# Finding the right pressure for a chosen lattice parameter c in Si6Sn5 (C2/c)

Calculations with PBEsol, run in VASP 6.6.1, are used here to find the pressure that brings the lattice parameter c of Si6Sn5 (C2/c) to 12.08 Å within 0.03 Å. Here the choice is restricted: a run can be set up at 0, 2, 4, 6 and 8 GPa, but nowhere else.

The search opens at 6 GPa, with a result of 11.69 Å.

The result so far is too low, and physics points the way: pressure usually shortens the lattice parameters. Moving accordingly to 2 GPa gives 11.92 Å.

A straight line through the last two runs reaches the target at about -0.8 GPa. The nearest available setting is 0 GPa, which gives 12.09 Å.

Close enough: the search is complete.